The question is this. At what share of P replaced by Sb does the volume per atom of InP (zinc blende) reach 29.8 Å³, within 0.5 Å³? We answer it with PET-MAD-S 1.6 calculations in UPET 0.3.1. The available settings are 0, 25, 50, 75 and 100 %. No others can be run.

The first run is at 0 %. It gives 25.7 Å³. Starting at an extreme setting gave a value that was too low. Only one direction is now open. The next run uses 50 % and returns 30.1 Å³. That is close enough to 29.8 Å³. The search stops after two runs.